### How to find the biaxial strain in the (100) plane that gives Al2GaAs2P (Imm2) a wanted band gap

Here we search for the biaxial strain in the (100) plane that gives Al2GaAs2P (Imm2) a band gap of 2.539 eV, with a tolerance of 0.040 eV, by running PBE0@PBE calculations in GPAW. The geometry of each crystal comes from an earlier relaxation with PBEsol, a separate method. Runs are available at -3, -2, -1 and 0 % and at no other settings.

The first run, at 0 %, gives 2.737 eV. The value from the first run, made at the end of the range, is too high. The remaining settings all lie on one side, so -1 % comes next. It yields 2.647 eV. From a linear estimate through the last two runs we get about -2.2 %, so we run at the nearest available setting, -2 %. It gives 2.451 eV. The search ends without a match. The settings -2 % and -1 % sit next to each other, and the target of 2.539 eV falls between their results, yet both miss the tolerance. Of the two, -2 % comes closest with 2.451 eV. If we draw a straight line between the two results, it meets the target at roughly -1.6 %.